# Finding the pressure that gives Ga2InBN4 (P3m1) a chosen density

Calculations with PET-MAD-S 1.6 in UPET determine the pressure that brings the density of Ga2InBN4 (P3m1) to 6.04 g/cm³ within 0.02 g/cm³. The available settings are limited to 0, 4, 8 and 12 GPa.

Run 1 at 4 GPa: 6.17 g/cm³. It is known that pressure raises the density. With the value too high, this favours 0 GPa, which gives 6.04 g/cm³. The search is complete after two runs, as this result lies within tolerance.